Selecting from crystals of space group P3m1 by density

We search 11 crystals of space group P3m1 for a density of 3.658 g/cm³, within 0.300 g/cm³, calculating one candidate at a time with PET-MAD-S 1.6 in UPET.

The table below gives the mean atomic mass of each candidate, which is already known.

| candidate | mean atomic mass (u) |
|---|---|
| AlIn5As6 | 87.55 |
| CuAuSnBi | 147.05 |
| TaWMo2N4 | 76.59 |
| YGa4BN6 | 38.55 |
| HfTaC | 123.82 |
| Zn5HgTe3S3 | 83.87 |
| ScB3N4 | 16.68 |
| YSc2In3N6 | 50.61 |
| Zr3WMo2N6 | 61.12 |
| Zn3Hg5SeS7 | 93.91 |
| Si3Ge2C | 40.25 |

Among crystals of space group P3m1, a higher mean atomic mass has mostly gone together with a higher density in earlier results. This trend, which we apply only within crystals of space group P3m1, guides our choice. Beginning with YSc2In3N6, we find a density of 6.758 g/cm³. The result is too high, so we pick ScB3N4, which has a lower mean atomic mass of 16.68 u. Its calculation gives 3.569 g/cm³. This is the crystal we were looking for, so the search ends here after two runs.